We searched for the biaxial strain in the (001) plane that brought the volume per atom of Sc3In2N5 (I4/mmm) to 11.612 Å³, within 0.020 Å³, using PBEsol calculations in VASP. Runs were limited to -3, -2, -1 and 0 %, and the answer was sought among these settings only.

A first run was made at 0 %. It gave 11.766 Å³.

So far the value had been too high. It is established that stretching a crystal usually gives it more volume, so -1 % was chosen for the next run, and it gave 11.622 Å³. This was within the tolerance, and the search ended there.